We seek the pressure at which Ba2ZrTiO6 (P4/mmm) has a lattice parameter c of 4.10 Å, within 0.01 Å. The calculations use PET-OMat-S+D3(BJ) in UPET. Only the following settings can be computed: 0, 4, 8 and 16 GPa.

We start at 0 GPa. The result is 4.13 Å. The value so far is too high. We know that pressure usually shortens the lattice parameters. The next setting is therefore 4 GPa. It gives 4.10 Å. This is within the tolerance. The search ends.